## Crystals of space group R3m: screening by longitudinal speed of sound

This record asks which of 12 crystals of space group R3m has a longitudinal speed of sound of 5.933 km/s, to within 0.200 km/s. The longitudinal speed of sound is calculated for one candidate at a time with PET-OMAD-S in UPET.

For each candidate, the mean nearest-neighbour distance is already known from earlier calculations and is given here.

```json
[
  {"candidate": "Ge7Sn3", "mean nearest-neighbour distance (Å)": 2.53},
  {"candidate": "Zn3Cd2Te3Se2", "mean nearest-neighbour distance (Å)": 2.61},
  {"candidate": "Si7Ge", "mean nearest-neighbour distance (Å)": 2.36},
  {"candidate": "HfSiC2", "mean nearest-neighbour distance (Å)": 1.97},
  {"candidate": "Si5Ge4C", "mean nearest-neighbour distance (Å)": 2.24},
  {"candidate": "GaBN2", "mean nearest-neighbour distance (Å)": 1.65},
  {"candidate": "Si3Ge7", "mean nearest-neighbour distance (Å)": 2.41},
  {"candidate": "Al4Ga3As2P5", "mean nearest-neighbour distance (Å)": 2.38},
  {"candidate": "Cd5Te2Se2S", "mean nearest-neighbour distance (Å)": 2.65},
  {"candidate": "Sc3AlInN5", "mean nearest-neighbour distance (Å)": 2.20},
  {"candidate": "MgCdS2", "mean nearest-neighbour distance (Å)": 2.46},
  {"candidate": "MgSnTeSe", "mean nearest-neighbour distance (Å)": 2.89}
]
```

Among crystals of space group R3m, a larger mean nearest-neighbour distance has mostly gone with a lower longitudinal speed of sound in earlier results. The search used this as a guide. First candidate: Si7Ge, 7.401 km/s. The value is above the target, so Cd5Te2Se2S is chosen for its larger mean nearest-neighbour distance of 2.65 Å. Its result is 3.443 km/s. Taking the last two results as points on a straight line places the target at a mean nearest-neighbour distance near 2.47 Å. With 2.46 Å, MgCdS2 is the nearest remaining candidate. It gives 4.774 km/s. With the result too low, the next choice is Al4Ga3As2P5, which has a smaller mean nearest-neighbour distance (2.38 Å). The calculation gives 6.151 km/s. Draw a straight line through the last two results. It reaches the target near a mean nearest-neighbour distance of 2.39 Å. The closest remaining candidate is Si3Ge7 (2.41 Å), and it gives 5.335 km/s. The search was closed at this point. Its rule, together with the values found so far, narrows the mean nearest-neighbour distance of the crystal sought to between 2.38 Å and 2.41 Å. None of the candidates still untried lies within that range, and the closest result remains Al4Ga3As2P5's, at 6.151 km/s.